Among 12 crystals that contain oxygen, a crystal is sought whose density equals 3.49 g/cm³, within 0.20 g/cm³. Each candidate is calculated in turn with PBE in the unnamed plane-wave code. For all candidates, the mean atomic mass is known already, as listed here.

\begin{tabular}{lrr}
\hline
candidate & structure & mean atomic mass (u) \\
\hline
TiSn3O8 & P-4m2 & 44.33 \\
MnO & R-3m & 35.47 \\
ZnCd3O4 & I4/mmm & 58.33 \\
AlO & CsCl type & 21.49 \\
Bi2Te2O3 & P4mm & 103.02 \\
Ga4O & I4/mmm & 58.98 \\
AlO5 & R-3m & 17.83 \\
CaO & zinc blende & 28.04 \\
ZnO & Fdd2 & 40.69 \\
CaHfO & P4/mmm & 78.19 \\
SiO2 & fluorite & 20.03 \\
SeO & P4/mmm & 47.48 \\
\hline
\end{tabular}

Previous results show a trend within crystals that contain oxygen: a higher mean atomic mass mostly goes with a higher density. The search uses this to choose.

1. For the first candidate, Ga4O, the density comes out as 5.79 g/cm³.
2. Since the result exceeds the target, the next candidate is AlO, with a lower mean atomic mass of 21.49 u. Its result is 3.36 g/cm³.

That crystal meets the target of 3.49 g/cm³, and the search stops here.